### Candidates from crystals of the Cu3Au type with a prescribed density

The aim of this search is to identify, among 8 crystals of the Cu3Au type, one whose density equals 11.188 g/cm³ to within 0.100 g/cm³. Each candidate was calculated individually with VASP at the OFR2 level. For all candidates, the mean atomic mass is available beforehand, as listed below.

| candidate | mean atomic mass (u) |
|---|---|
| Fe3Sn | 72 |
| Pd3Ru | 105 |
| SrPb3 | 177 |
| Pt3Ru | 172 |
| Ni3Ru | 69 |
| MnNi3 | 58 |
| YPb3 | 178 |
| VRh3 | 90 |

For crystals of the Cu3Au type, earlier calculations indicate that the density is mostly higher where the mean atomic mass is higher. This relation informed the order in which candidates were examined.

The first calculation, for Pt3Ru, yields a density of 19.415 g/cm³. Being above the target, this result points to a lower mean atomic mass. MnNi3, with 58 u, was therefore calculated next and gives 8.804 g/cm³. A straight line through the last two results puts the target at a mean atomic mass of about 84 u. Of the remaining candidates, VRh3 comes closest (90 u), and it gives 11.218 g/cm³. This crystal is therefore the one sought, and the search ends here.